**Finding the strain along [11-20] under uniaxial stress that gives AlBPN (P3m1) a chosen Poisson's ratio**

For AlBPN (P3m1), the Poisson's ratio should reach 0.227, give or take 0.001. The setting varied is the strain along [11-20] under uniaxial stress, and each run uses PBEsol in Quantum ESPRESSO. Runs are available only at the following settings: -1, -0.5, 0, +0.5 and +1 %.

At 0 %, the starting point, the result is 0.225. Too low so far. To find out which way to move, a second run is done at +1 %, with a result of 0.221. From a straight line through the two latest results, the target should be reached at roughly -0.50 %. At -0.5 %, the nearest setting available, the result is 0.227. The result lies within the tolerance, and the search is finished.